This entry searches 11 crystals of space group P2_1/m for one whose maximum zone-centre phonon frequency without LO shift is 827.40 cm⁻¹ to within 20.00 cm⁻¹. Candidates are calculated one after another with SevenNet-l3i5, using SevenNet. Earlier calculations give the mean nearest-neighbour distance of each candidate, as listed in the table below.

| candidate | mean nearest-neighbour distance (Å) |
|---|---|
| AuPtSi2 | 2.42 |
| FeCoB2 | 1.95 |
| SiGeSnN4 | 1.82 |
| HfTiGe2 | 2.64 |
| VCo2PdSi2 | 2.34 |
| TaNb3N4 | 2.14 |
| CoPtSi2 | 2.31 |
| PdPtSi2 | 2.44 |
| MgMnCo2Ag2 | 2.51 |
| PdIrSi2 | 2.43 |
| Hf2NiPtSi2 | 2.49 |

Within crystals of space group P2_1/m, previous results suggest that a larger mean nearest-neighbour distance usually comes with a lower maximum zone-centre phonon frequency without LO shift, so the mean nearest-neighbour distance serves as a guide.

First to be calculated is CoPtSi2, which comes out at 362.98 cm⁻¹. The value is too low, which points to a smaller mean nearest-neighbour distance. The next choice, SiGeSnN4 at 1.82 Å, yields 925.04 cm⁻¹. The last two results, taken on a straight line, point to a mean nearest-neighbour distance of about 1.91 Å, so FeCoB2 is chosen, whose mean nearest-neighbour distance of 1.95 Å is closest among those left. It gives 611.38 cm⁻¹. After three runs, the closest result remains that of SiGeSnN4, at 925.04 cm⁻¹. The search rule and the values obtained so far indicate that the wanted crystal has a mean nearest-neighbour distance between 1.82 Å and 1.95 Å, and as no untried candidate lies in that range, the search ends without a match.